### Adjustment of the volume per atom of TiO2 (P4_2/mnm) by variation of strain along [110] under uniaxial stress

For TiO2 (P4_2/mnm), the strain along [110] under uniaxial stress was sought at which the volume per atom equals 10.48 Å³ to within 0.02 Å³, using VASP with PBEsol. The runs are restricted to the settings 0, +1.5, +3 and +4.5 %.

The search was started at 0 %, where a value of 10.35 Å³ was obtained. As the result is too low and stretching a crystal usually gives it more volume, the search was moved accordingly. With +3 %, 10.59 Å³ was obtained.

Joining the last two results by a straight line puts the target at roughly +1.6 %. At +1.5 %, the nearest available setting, the result was 10.47 Å³. This is within the tolerance of the target, and the search was ended after three runs.